**Adjustment of the biaxial strain in the (001) plane to reach a chosen volume per atom for LaLuAl2O6 (I-42m)**

This workflow searches for the biaxial strain in the (001) plane that brings the volume per atom of LaLuAl2O6 (I-42m) to 10.06 Å³ (tolerance 0.02 Å³). Each run is a PBEsol calculation in VASP 6.6.1. No intermediate settings are available, as runs are limited to -2, -1, 0, +1 and +2 %.

Starting at 0 % gives a value of 10.26 Å³.

Because stretching a crystal usually gives it more volume and the current value is too high, the workflow selects -1 % as the next setting. It returns 10.13 Å³.

The last two runs, joined by a straight line, point to about -1.5 %. Running at the nearest available setting, -2 %, gives 10.01 Å³.

The workflow reports no suitable setting. The target, 10.06 Å³, falls between the results of the adjacent settings -2 % and -1 %, and neither is within the tolerance. -2 % is the closer, giving 10.01 Å³. A linear estimate puts the crossing at about -1.6 %.

Each run discussed in this section appears in the table below, listed in the order in which it was made.

| strain (%) | volume per atom (Å³) |
|---|---|
| 0 | 10.26 |
| -1 | 10.13 |
| -2 | 10.01 |